Which of the 12 crystals that contain oxygen has a mean nearest-neighbour distance of 1.32 Å, within 0.03 Å? To answer this, candidates were calculated one after another with PBE in VASP.

For each candidate the mean atomic mass is already available, and the values are listed below.

| candidate | structure | mean atomic mass (u) |
|---|---|---|
| LaTi2CuO6 | P4/mmm | 39.42 |
| La2LuScO6 | P4/mmm | 59.37 |
| NaAu3O2 | P-3m1 | 107.65 |
| HfGe2SnO8 | P-4m2 | 47.54 |
| Y2HfGeO7 | Cm | 49.18 |
| Na2TaNbO6 | P4/mmm | 41.58 |
| Si2SnCO8 | C2 | 26.24 |
| NiAg2O2 | R-3m | 61.29 |
| HfTiGe2O8 | Immm | 41.63 |
| CsNaTa2O6 | P4/mmm | 61.38 |
| K2SnH6O6 | R-3 | 19.93 |
| LuScBi2O6 | P3m1 | 73.39 |

Earlier data for crystals that contain oxygen suggest that the mean atomic mass and the mean nearest-neighbour distance vary together: where the mean atomic mass is higher, the mean nearest-neighbour distance is mostly larger as well. The choice of candidates followed this pattern. The initial candidate was HfGe2SnO8, whose mean nearest-neighbour distance came out at 1.95 Å. To lower the value, a candidate with a lower mean atomic mass was selected. K2SnH6O6, with 19.93 u, gave 1.31 Å. This crystal thus satisfies the target of 1.32 Å and concludes the search.